### Finding the strain along [001] under uniaxial stress at which Ti2Ta2AlRu5 (Amm2) has the volume per atom we want

The goal is a volume per atom of 14.88 Å³ for Ti2Ta2AlRu5 (Amm2), within 0.01 Å³. We look for the strain along [001] under uniaxial stress that gives it. The runs use MACE-MPA-0 in MACE. The catch is that runs exist for -2, -1, 0, +1 and +2 % and for nothing in between.

The search begins at -2 %, which gives 14.79 Å³.

The value came out too low. What we know is that stretching a crystal usually gives it more volume. So -1 % is the sensible next step. It gives 14.83 Å³.

From a straight line through the last two runs, the target sits at roughly +0.2 %. Running at 0 %, the closest option, gives 14.88 Å³.

That is close enough to the target. The search took three runs.